The question is which of 12 crystals that contain calcium reaches a density of 3.4 g/cm³ within 0.1 g/cm³. Calculations with PBE in VASP 6.6.1 address one candidate at a time. For each candidate the mean atomic mass is known in advance:

\begin{tabular}{lr}
\hline
candidate & mean atomic mass (u) \\
\hline
CaS (Fd-3m) & 36 \\
CaAlO4 (P4/mmm) & 22 \\
CaSi2Sb2 (P-3m1) & 68 \\
CaMg6V (Amm2) & 30 \\
Ca2HfI (P6/mmm) & 96 \\
CaGe4N (P6/mmm) & 57 \\
Ca5Si2S2 (P-3m1) & 36 \\
CaGe4N (P-6m2) & 57 \\
Ca2SeO (R-3m) & 44 \\
BaCaS2 (P4/mmm) & 60 \\
Ca3Ru (Cu3Au type) & 55 \\
CaInH (Cmmm) & 52 \\
\hline
\end{tabular}

For crystals that contain calcium, earlier results indicate that mean atomic masses and densities mostly rise together. Candidates are chosen accordingly. The search begins with CaGe4N (P-6m2), which gives 5.0 g/cm³. A candidate with a lower mean atomic mass should bring the value down. The next one is CaAlO4, whose mean atomic mass is 22 u, and it gives 3.2 g/cm³. The last two results, joined by a straight line, place the target near a mean atomic mass of 26 u. CaMg6V, with 30 u, is closest of those left. Result: 2.1 g/cm³. The value for CaMg6V departs from the target, against expectation from mean atomic mass. Other factors matter. The search continues. Since the result is below the target, a crystal with a higher mean atomic mass is chosen next. This is CaInH, whose mean atomic mass is 52 u, and it gives 2.8 g/cm³. Below target. Ca3Ru, whose mean atomic mass is higher at 55 u, gives 3.5 g/cm³. This is the crystal that was sought. The search ends.